The task is to find the pressure at which WP2 (C2/m) has a lattice parameter a of 8.5589 Å, to within 0.0040 Å, using calculations with PET-OMat-S in UPET. Only 0, 1.5, 3, 4.5 and 6 GPa are available as settings for the runs, and any answer must be chosen from among them.

As a starting point we take 0 GPa, and the result is 8.6046 Å.

Since the value is too high and pressure usually shortens the lattice parameters, there is no need to test settings on the other side. The next run, at 3 GPa, produces 8.5604 Å.

This lies within the tolerance of the target, so the search ends here.